### Finding the share of As replaced by P that gives ScAs (rock salt) a target volume per atom

We look for the share of As replaced by P at which ScAs (rock salt) has a volume per atom of 19.8 Å³, within 0.1 Å³, and run PBEsol calculations in GPAW to find it. Runs exist only at the following settings: 0, 25, 50, 75 and 100 %.

A first run at 50 % returns 19.0 Å³. That is too low, and one run does not show which way to go, so a second run follows at 25 %. It gives 19.4 Å³. The result approaches the target but stops short, so we push on to 0 % and get 19.8 Å³. This meets the target. The answer is 0 %, which gives 19.8 Å³.